The elastic constant C13 of BeHgS2 (R3m) depends on the strain along [0001] under uniaxial stress, and PBEsol runs in Quantum ESPRESSO are used to find where it reaches 50.1 GPa, within 0.5 GPa. The workflow accepts 0, +1.2, +2.4 and +3.6 % as settings and no others.

The first run, at 0 %, gives 53.3 GPa. With the first run at an end of the range and its value too high, only one direction is left to explore. The workflow continues with +2.4 %: 46.3 GPa.

The linear estimate from the last two runs is about +1.1 %. The run at +1.2 %, the closest available setting, gives 49.9 GPa. The target of 50.1 GPa is met within the tolerance after three runs.